Which thickness of a film with (110) faces gives WSi2 (I4/mmm) a work function of 4.52 eV, allowing 0.01 eV? The answer comes from calculations with PBEsol, run in CP2K. Runs can only be done at 4.6, 6.8, 9.1 and 11.4 Å. Nothing in between is available.

At 9.1 Å, the first calculation yields 4.46 eV. The first value lies below the target. Which way to move is not yet known, so a second run follows at 11.4 Å, with 4.42 eV. Since the last step led away from the target, we go to the other side, to 4.6 Å, and obtain 4.52 eV. That is close enough to the target of 4.52 eV, so the search stops here after three runs.